For In2SeS (R3m), the share of S replaced by Te required for a lattice parameter c of 8.66 Å within 0.02 Å is located by successive PBE+D3(BJ) runs in the unnamed plane-wave code. Calculations are available only at the following settings: 0, 33.3, 66.7 and 100 %.

At 100 %, the initial calculation yields 8.82 Å.

With the first result, obtained at the end of the range, exceeding the target, the remaining candidates all lie on one side. 33.3 % follows and yields 8.67 Å.

This lies within the tolerance, and the search ends.